Exercise: at which biaxial strain in the (001) plane does the band gap of Pb3SeS2 (I4/mmm) reach 0.31 eV, within 0.01 eV? We answer this with revPBE calculations in Quantum ESPRESSO. Structural relaxation was carried out separately, with PBEsol, prior to these calculations. Consider only -1, -0.5, 0, +0.5 and +1 %, since runs at any other setting are not possible here.

Start with −1 %. The result is 0.27 eV. At the outermost setting the value is too low. The remaining candidates all lie on one side, and the next is −0.5 %. This run gives 0.31 eV. The result is within the tolerance of the target value, so no further run is needed. The search took two runs.